The task is to find, among 10 crystals that contain aluminium, one whose shear modulus equals 76.26 GPa within 2.00 GPa. Each candidate is calculated in turn with UPET at the PET-OMat-S level. Values of the formation energy are available for all candidates from earlier calculations. They are set out in the following table.

| candidate | structure | formation energy (eV/atom) |
|---|---|---|
| NbAl6W | P4/mmm | -0.281 |
| Al6CoNiRu | Imm2 | -0.349 |
| ZrHfTiAlN | Pmma | -0.993 |
| InAlSb2 | P3m1 | -0.109 |
| AlGaBi2 | P3m1 | 0.081 |
| AlGa5As6 | Pm | -0.356 |
| Al2Co2Cu | R3m | 0.008 |
| Al4CoNi3 | Im-3m | -0.630 |
| TiAlCoIr | P4mm | -0.743 |
| Al4AgPd | P4/mmm | -0.161 |

Among crystals that contain aluminium, those with a higher formation energy have mostly been found to have a lower shear modulus. The choice is guided accordingly.

A first calculation is made for Al6CoNiRu, giving 39.31 GPa.

The value falls short of the target. Next, ZrHfTiAlN is chosen for its lower formation energy (-0.993 eV/atom), and 84.89 GPa is obtained.

By a straight line through the last two points, the target lies near a formation energy of -0.871 eV/atom. TiAlCoIr, with -0.743 eV/atom, comes closest and gives 76.58 GPa.

The search is ended here, since this crystal is the one sought. It was found after three runs.